Searching crystals that contain niobium for a given longitudinal speed of sound

Among 12 crystals that contain niobium, we look for one with a longitudinal speed of sound of 5.729 km/s, to within 0.090 km/s. Each candidate is calculated in turn, with PET-OMat-S in UPET.

We start from known values. Earlier calculations give the following volumes per atom:

```
candidate       structure  volume per atom (Å³)
ZrNb2IrSi4             Pm                  15.7
Hf2Nb3N5             R-3m                  11.3
NbVW2Si4Ge4          Pmmm                  14.7
YNbC2                R-3m                  13.3
HfTiNbWN4            P2/m                  10.7
NbMoSi              P-62m                  15.6
Nb6AlIr              Pm-3                  17.5
Ta3NbV2N6             P-6                  10.9
NbWAs2P2               Cm                  16.9
NbVCrN3             P-62c                  10.1
NbVAsP               Imm2                  15.8
NbInPt       half-Heusler                  20.7
```

For crystals that contain niobium, earlier results suggest a simple rule: a larger volume per atom mostly means a lower longitudinal speed of sound. We follow it here.

The first candidate, Hf2Nb3N5, comes out at 6.228 km/s. Above the target, so we choose YNbC2, whose volume per atom of 13.3 Å³ is larger, and obtain 7.688 km/s. This goes against the rule of thumb: YNbC2 takes us further from the target. The volume per atom is only part of the story, so we keep looking. Since the result is above the target, we pick NbInPt, with a larger volume per atom of 20.7 Å³. Result: 4.547 km/s. Going by a straight line through the last two points, a volume per atom of about 17.9 Å³ should hit the target. The nearest candidate left is Nb6AlIr (17.5 Å³), giving 5.521 km/s. A straight line through the last two results puts the target at a volume per atom of about 16.8 Å³. Of those left, NbWAs2P2 comes nearest (16.9 Å³), and it gives 5.684 km/s. This is the crystal we were looking for, found after five runs.